Locating the strain along [100] under uniaxial stress at which SiGeO4 (Cmmm) reaches a target minimum direct gap

We search for the strain along [100] under uniaxial stress at which the minimum direct gap of SiGeO4 (Cmmm) reaches 3.07 eV within 0.01 eV, using PBEsol calculations in the unnamed plane-wave code. The available settings are limited to -2.4, -1.2, 0, +1.2 and +2.4 %.

Our starting point is 0 %, with a result of 3.05 eV. This is too low, and a single run does not show which way to go, so we add a run at -2.4 %. It gives 3.17 eV. Between -2.4 % and 0 %, where the target lies, we try -1.2 % and obtain 3.11 eV. None of the available settings gives a result within the tolerance. The results for the neighbours -1.2 % and 0 % enclose the target of 3.07 eV, and 0 % lies nearest with 3.05 eV. Interpolating linearly between them gives roughly -0.4 % for the target.